Exercise: at which strain along [0001] under uniaxial stress does the band gap of BP (wurtzite) reach 1.746 eV, within 0.020 eV? Calculations with G0W0@r2SCAN in VASP 6.6.1 answer this. The geometries come from an earlier relaxation with another method, r2SCAN. The available settings are limited to -3.6, -2.4, -1.2 and 0 %.

The first run, at 0 %, gives 1.822 eV.

Result of the first run: too high, at the end of the range. Hence the search continues on the one remaining side, with -2.4 %, which gives 1.810 eV.

Right direction, but not far enough. Going on to -3.6 % gives 1.702 eV.

Neither -3.6 % nor -2.4 % is within the tolerance, although 1.746 eV lies between their results. Of the two, -3.6 % is closer, with 1.702 eV. Straight-line interpolation puts the target at about -3.1 %.